A crystal of specified maximum gap near the Fermi level from gallium-doped crystals

Among 10 gallium-doped crystals, one with a maximum gap near the Fermi level of 0.8 eV, within 0.1 eV, is sought. Candidates are calculated one at a time with PBEsol in VASP. Earlier calculations give the following values of change in volume per atom for the candidates:

```
candidate,crystal structure,defect,change in volume (%)
Mg6ZnO7,C2/m,"Ga-doped, cell of 42 atoms",1.6
Na2CdSiO4,C222_1,"Ga-doped, cell of 32 atoms",1.4
MgCdHgS3,P3m1,"Ga-doped, cell of 24 atoms",-0.8
Zn2Cd3Te5,R3m,"Ga-doped, cell of 30 atoms",-0.2
Cu2HgSiS4,Pmn2_1,"Ga-doped, cell of 32 atoms",-0.5
Sc2AlIn3N6,Pm,"Ga-doped, cell of 24 atoms",-0.6
Mg2AlIN2,I-4m2,"Ga-doped, cell of 30 atoms",0.0
MgZnO2,R-3m,"Ga-doped, cell of 28 atoms",1.9
Si2GeN4,Cc,"Ga-doped, cell of 28 atoms",0.8
AlP,zinc blende,"Ga-doped, cell of 32 atoms",-0.1
```

The choice is guided by earlier results for gallium-doped crystals: where the change in volume per atom is larger, the maximum gap near the Fermi level is mostly larger as well.

For Ga-doped Mg2AlIN2, the first candidate, the maximum gap near the Fermi level is 1.7 eV.

Too high, hence a smaller change in volume per atom. Ga-doped MgCdHgS3, at -0.8 %, gives 0.8 eV.

The value falls inside the tolerance, so the search stops with this crystal.